A maximum gap near the Fermi level of 0.5 eV, within 0.1 eV, was sought among 14 bismuth-doped crystals that contain silicon by calculating one candidate at a time with r2SCAN in VASP.

The following table gives the distance to the site's neighbours of the candidates, taken from earlier calculations.

<table>
<tr><th>candidate</th><th>crystal structure</th><th>defect</th><th>mean distance to neighbours (Å)</th></tr>
<tr><td>Hf2SiSnO8</td><td>Pmmm</td><td>Bi-doped, cell of 36 atoms</td><td>2.2192</td></tr>
<tr><td>Si4GeSnC4</td><td>I-4</td><td>Bi-doped, cell of 40 atoms</td><td>2.4852</td></tr>
<tr><td>SiSn</td><td>R3m</td><td>Bi-doped, cell of 30 atoms</td><td>2.7930</td></tr>
<tr><td>Si9Ge</td><td>R3m</td><td>Bi-doped, cell of 40 atoms</td><td>2.6199</td></tr>
<tr><td>TiSiC2</td><td>P3m1</td><td>Bi-doped, cell of 36 atoms</td><td>2.2269</td></tr>
<tr><td>Mg2TiSiO6</td><td>R3</td><td>Bi-doped, cell of 40 atoms</td><td>2.1846</td></tr>
<tr><td>SiGe</td><td>Imm2</td><td>Bi-doped, cell of 32 atoms</td><td>2.6429</td></tr>
<tr><td>Ca3SiO</td><td>Imma</td><td>Bi-doped, cell of 40 atoms</td><td>3.4240</td></tr>
<tr><td>Si3Ge3N8</td><td>R3</td><td>Bi-doped, cell of 28 atoms</td><td>2.1565</td></tr>
<tr><td>Mg2Si</td><td>antifluorite</td><td>Bi-doped, cell of 48 atoms</td><td>2.9355</td></tr>
<tr><td>Si</td><td>Cmcm</td><td>Bi-doped, cell of 60 atoms</td><td>2.6597</td></tr>
<tr><td>Mg8SiGe3</td><td>Pm-3m</td><td>Bi-doped, cell of 24 atoms</td><td>2.9413</td></tr>
<tr><td>SiB3</td><td>Imma</td><td>Bi-doped, cell of 64 atoms</td><td>2.2064</td></tr>
<tr><td>SiGe3O8</td><td>Pmmm</td><td>Bi-doped, cell of 36 atoms</td><td>2.0927</td></tr>
</table>

Earlier results for bismuth-doped crystals that contain silicon show that those with a larger distance to the site's neighbours mostly have a smaller maximum gap near the Fermi level. This relation was used to guide the choice of candidates.

First, Bi-doped SiGe3O8 was calculated, yielding a maximum gap near the Fermi level of 1.1 eV. This result is too high, so a candidate with a larger distance to the site's neighbours was taken next: Bi-doped Si4GeSnC4, with a distance to the site's neighbours of 2.4852 Å. It gave 1.0 eV. The target having been exceeded, Bi-doped SiSn was chosen for its larger distance to the site's neighbours of 2.7930 Å. Its calculation gave 0.2 eV. Drawing a straight line through the last two results gives a distance to the site's neighbours of about 2.6776 Å. Calculation of Bi-doped Si, the nearest remaining candidate at 2.6597 Å, yielded 0.5 eV. This crystal was therefore identified as the one sought, after four runs.